# Tuning the lattice parameter c of LaVO4 (I4_1/amd) by pressure

For LaVO4 (I4_1/amd), the lattice parameter c should reach 6.547 Å, give or take 0.003 Å. The setting varied is the pressure, and each run uses CHGNet 0.3.0 in the chgnet package. Runs are available only at the following settings: 0, 1.5, 3 and 4.5 GPa.

Starting at 0 GPa, the calculation gives 6.590 Å. Going to 1.5 GPa is the natural next step, because the value is too high and pressure usually shortens the lattice parameters. The run at 1.5 GPa gives 6.575 Å. A linear estimate based on the last two runs suggests 4.3 GPa. Since 4.5 GPa is the nearest setting available, that is where the next run goes. It gives 6.540 Å. The target sits between what 1.5 GPa and 4.5 GPa give, so the run at 3 GPa comes next and yields 6.555 Å. The search ends without a match. Settings 3 GPa and 4.5 GPa are neighbours, and the target of 6.547 Å falls between their results, yet both miss the tolerance. The nearer one is 4.5 GPa, which gives 6.540 Å. Drawing a straight line between the two results puts 6.547 Å at roughly 3.8 GPa.